### Search for a target formation energy among crystals that contain sodium

Which of 16 crystals that contain sodium has a formation energy of −1.2411 eV/atom, within 0.1000 eV/atom? To answer this, the formation energy is computed for each candidate in turn, with PBEsol in VASP 6.6.1. For each candidate, the volume per atom has been determined in earlier calculations:

```
candidate           volume per atom (Å³)
Na3AsS4 (P-42_1c)                  21.42
Na2LiN3O6 (Imm2)                   12.20
BaNaHfNbO6 (F-43m)                 13.31
Ba2NaTlI6 (P4/mmm)                 57.83
Na2LuAgI6 (Fm-3m)                  39.74
Na6S2ClO8F (Fm-3m)                 14.18
NaTlPb2I6 (P4/mmm)                 47.79
Na5CuSb2 (R-3m)                    26.21
Cs2NaTaS4 (Fddd)                   34.55
KNa5P2 (P-6m2)                     25.33
NaN3 (I4/mcm)                      19.98
NaLiB2F8 (Amm2)                    11.35
KNaNb2O6 (Pmm2)                    12.58
BaNaTa2O6 (P4/mmm)                 12.95
Na2LiSc3N3Cl3 (Cm)                 15.37
Na6ZnGa2 (C2/m)                    25.89
```

Previous results for crystals that contain sodium show volume per atom and formation energy rising together in most cases, those with a larger volume per atom having a higher formation energy. This was used to direct the search. The first candidate is NaTlPb2I6, with a calculated formation energy of −0.7239 eV/atom. To lower the result, a candidate with a smaller volume per atom is selected: Na2LuAgI6 (39.74 Å³), giving −1.0911 eV/atom. A linear estimate from the last two results places the target near a volume per atom of 36.45 Å³. The closest remaining candidate is Cs2NaTaS4 (34.55 Å³), which gives −1.2302 eV/atom. As the result lies within the tolerance, the search ended with this crystal.